### The lattice parameter a of TiSnPb2O6 (Fm-3m) as a function of pressure

The question taken up next concerns TiSnPb2O6 (Fm-3m): which pressure gives it a lattice parameter a of 7.966 Å, to within 0.004 Å? It is settled by calculations with PBEsol in the unnamed code. Calculations are available at 0, 1.5, 3, 4.5 and 6 GPa and at no other settings.

The search opens with a run at 0 GPa, which gives 7.992 Å. It is known that pressure usually shortens the lattice parameters. Given a value that is too high, the search turns to 3 GPa, where the result is 7.948 Å. Fitting a straight line to the last two runs gives an estimate of about 1.8 GPa for the target. With 1.5 GPa as the nearest available setting, the result is 7.969 Å. Here the result agrees with the target of 7.966 Å to within the tolerance, and the search closes after three runs.